### Which of the crystals of space group Imm2 that contain phosphorus has the wanted bulk modulus

Which of 10 crystals of space group Imm2 that contain phosphorus has a bulk modulus of 91 GPa, within 1 GPa? We answer this by calculating the bulk modulus with PET-MAD-S 1.6 in UPET, one candidate after the other.

For each candidate, the formation energy is already available from earlier calculations. The values are as follows.

```
candidate   formation energy (eV/atom)
Al5As4P                         -0.636
AlIn2As2P                       -0.453
AlGa2As2P                       -0.526
Ga5As4P                         -0.455
In5AsP4                         -0.374
In5SbP4                         -0.320
GaIn4As3P2                      -0.379
In5As4P                         -0.377
HfMoP2                          -1.008
In5As3P2                        -0.375
```

To choose the next candidate, the workflow relies on earlier results for crystals of space group Imm2 that contain phosphorus: in these, a higher formation energy mostly comes with a lower bulk modulus.

The first candidate is AlGa2As2P, and its bulk modulus comes out as 69 GPa. The result is below the target. We move to a crystal with a lower formation energy, Al5As4P at -0.636 eV/atom, and obtain 70 GPa. That is too low, so the next candidate has a lower formation energy: HfMoP2, with -1.008 eV/atom. It gives 156 GPa. For a target of 91 GPa, the results so far and the search rule place the required formation energy between -1.008 eV/atom and -0.636 eV/atom. None of the candidates not yet tried has a formation energy in that window, so the search ends without a match after three runs. The best result was 70 GPa, found for Al5As4P.